Selection from films that contain caesium by ionisation energy

The search covers 10 films that contain caesium, with the aim of finding an ionisation energy of 2.812 eV (tolerance 0.200 eV). Candidates were calculated one after another with PBE in Quantum ESPRESSO 7.5.

Earlier calculations give the following values of the band gap for the candidates.

| candidate | crystal structure | film | band gap (eV) |
|---|---|---|---|
| CsBSe3(001) | P2_1/c | 12.2 Å | 1.5 |
| Cs6IClO2(11-20) | P-6m2 | 16.2 Å | 1.2 |
| Cs3K2Cl5(110) | P4/mmm | 11.5 Å | 4.2 |
| Cs2CuAgO2(010) | C2/m | 11.8 Å | 1.0 |
| CsKSnCl6(110) | F-43m | 14.9 Å | 2.6 |
| CsH(110) | CsCl type | 10.9 Å | 2.1 |
| Cs2BrCl(010) | C2/m | 5.1 Å | 4.1 |
| Cs2GeF6(110) | Fm-3m | 13.0 Å | 5.8 |
| CsAlBr4(001) | Pnma | 10.3 Å | 4.3 |
| CsAgCl2(001) | Cmcm | 8.7 Å | 2.7 |

Within films that contain caesium, earlier results link a larger band gap to a higher ionisation energy in most cases. The candidates were chosen on this basis.

1. The search starts with Cs3K2Cl5(110), which gives 5.357 eV.
2. This is above the target, so a crystal with a smaller band gap was chosen next: CsH(110), whose band gap is 2.1 eV. It gives 2.868 eV.

This crystal meets the criterion, and the search stops here.